Among 10 crystals of space group F-43m that contain sulfur, we look for one with a density of 9.449 g/cm³, within 0.200 g/cm³, calculating the density with PBE in VASP for one candidate at a time.

The mean atomic mass of each candidate is already available, as the following table shows.

| candidate | mean atomic mass (u) |
|---|---|
| WTeS4 | 73.3 |
| TiMoS4 | 45.3 |
| ZrTaS4 | 66.7 |
| ScPbS4 | 63.4 |
| ZnS7 | 36.2 |
| IrReS4 | 84.4 |
| TiTeS4 | 50.6 |
| SiS5 | 31.4 |
| MnSnS4 | 50.3 |
| ScSiS4 | 33.5 |

For crystals of space group F-43m that contain sulfur, earlier results indicate that the density is mostly higher where the mean atomic mass is higher. We rely on this when choosing candidates.

1. The search starts with ZrTaS4, which gives 6.672 g/cm³.
2. Being below the target, this calls for a candidate with a higher mean atomic mass. IrReS4, at 84.4 u, gives 9.513 g/cm³.

This is within the tolerance of the target value, so this crystal is the one we were looking for, found after two runs.